Here the target is a lattice parameter b of 4.9270 Å for InNi2Sb (P2_1), within 0.0080 Å, and the quantity we vary is the pressure. Calculations are done with LDA in CP2K. Keep in mind that calculations are available only at 0, 3, 6, 9 and 12 GPa, so the answer has to be one of these settings.

At 9 GPa, the first calculation yields 4.9661 Å.

So far the result is too high. Recall that pressure usually shortens the lattice parameters. Following that, we try 12 GPa next and obtain 4.9300 Å. That is close enough to the target of 4.9270 Å, and the search ends after two runs.